## Adjusting pressure to reach a target minimum direct gap for Ga3InO6 (Cm)

The question is which pressure brings the minimum direct gap of Ga3InO6 (Cm) to 2.078 eV, within 0.020 eV. It is answered by PBEsol calculations carried out with Quantum ESPRESSO. Runs are available at 0, 3, 6, 9 and 12 GPa and at no intermediate or further settings.

Starting at 0 GPa, the calculated value is 1.818 eV. The first run used a setting at one end of the available range, and the result was too low. Only settings on one side are therefore left, and 3 GPa was run next. It gave 1.897 eV. A linear estimate based on the last two runs gives 9.9 GPa. This is rounded to the nearest available setting, 9 GPa, which gives 2.081 eV. The result is within the tolerance, which ends the search. In total, three runs were needed.